## A target electron affinity among films that contain boron

Here the task is to find, among 15 films that contain boron, a crystal whose electron affinity is 3.968 eV, with a tolerance of 0.090 eV. Each candidate is calculated separately with PBE, running GPAW 26.7.0. For the structures I relied on a prior relaxation with PBEsol, a separate method from the one behind these numbers.

Earlier calculations give me the band gap for each candidate, as follows.

| candidate | crystal structure | film | band gap (eV) |
|---|---|---|---|
| BP(110) | – | 10 Å, P at the surface | 0.512 |
| AlGaB2N4(010) | Cm | 4.2 Å | 1.504 |
| Sc2Al3B5N10(11-20) | – | 7 Å, Sc at the surface | 1.878 |
| AlB3As2P2(010) | Cm | 6.8 Å | 0.375 |
| B2PN(11-20) | P3m1 | 5.8 Å | 0.866 |
| VBS4(100) | I-4 | 5.1 Å | 0.471 |
| InBP2(11-20) | R3m | 5.4 Å | 0.218 |
| AlBN2(11-20) | – | 7 Å, Al at the surface | 2.455 |
| Al3Ga2B5N10(11-20) | – | 7 Å, Ga at the surface | 2.024 |
| B3AsP2(110) | – | 10 Å, As at the surface | 0.533 |
| Ga2BN3(10-10) | – | 8 Å, B at the surface | 2.143 |
| AlB3PN3(010) | Cm | 7.0 Å | 0.886 |
| GaBSbN(11-20) | P3m1 | 3.4 Å | 1.510 |
| BC2N(110) | P222_1 | 7.7 Å | 0.666 |
| GaBSb2(11-20) | P3m1 | 7.9 Å | 0.381 |

Earlier results tell me that, for films that contain boron, the electron affinity mostly goes down when the band gap goes up. This guides which candidate I try next.

1. For VBS4(100), the first candidate, I find 5.396 eV.
2. That is too high, so I turn to a crystal with a larger band gap: GaBSbN(11-20), at 1.510 eV. It gives 3.041 eV.
3. From a linear estimate based on the last two results, the target should lie near a band gap of 1.101 eV. The closest remaining candidate is AlB3PN3(010) (0.886 eV). It gives 4.143 eV.
4. Since the value lies above the target, I choose a crystal with a larger band gap. This is AlGaB2N4(010) (1.504 eV), which gives 3.890 eV.

That is within the tolerance, so this is the crystal I was looking for.